At which biaxial strain in the (001) plane does the mean nearest-neighbour distance of MgHgS2 (P-4m2) reach 2.442 Å, within 0.001 Å? We answer this with LDA calculations in Quantum ESPRESSO 7.5. The workflow accepts only -2, -1, 0, +1 and +2 % as settings, so the answer has to come from this list.

We begin with +1 %, which gives 2.450 Å.

With the value too high, we turn to -1 %, because stretching a crystal usually moves its atoms apart. This run gives 2.441 Å. This lies within the tolerance, so the search stops here after two runs.